### Locating the strain along [110] under uniaxial stress that yields the required effective hole mass in LuVS4 (I4_1/amd)

The aim is to find the strain along [110] under uniaxial stress at which the effective hole mass of LuVS4 (I4_1/amd) reaches 1.128 mₑ, to within 0.003 mₑ. This is determined from calculations with r2SCAN in VASP. Calculations are available only at -3, -2, -1 and 0 %.

Starting at -3 %, the result is 1.231 mₑ. With the first result too high at an end of the range, only one side of the settings was left to try. Setting -2 % came next and yielded 1.170 mₑ. The last two runs, joined by a straight line, reach the target at approximately -1.3 %. The next run is therefore at -1 %, which gives 1.135 mₑ.

This moved towards the target but fell short. A run further on, at 0 %, gives 1.127 mₑ. As this is within the tolerance around the target, the search ends. By interpolation, a value of exactly 1.128 mₑ corresponds to about -0.12 %.